**In2SiGeO7 (Cm): adjusting biaxial strain in the (010) plane to reach a prescribed band gap**

This search seeks the biaxial strain in the (010) plane for which In2SiGeO7 (Cm) has a band gap of 2.554 eV, with a tolerance of 0.010 eV. Each run is a PBEsol calculation performed in VASP. Calculations are available only at the following settings: -2, -1, 0, +1 and +2 %.

The first run, at 0 %, gives 2.468 eV.

As the result falls short of the target and its dependence on the setting is not yet known, a second point is taken at +1 %, which gives 2.395 eV.

A straight line through the last two results reaches the target at about −1.2 %. The nearest available setting, −1 %, gives 2.521 eV.

The direction of the last step was correct, but its size was insufficient. At −2 %, further along, the result is 2.560 eV.

The target of 2.554 eV is thereby met within the tolerance, and the search stops here.

Interpolating between the calculated points, the setting for exactly 2.554 eV is estimated at about −1.85 %.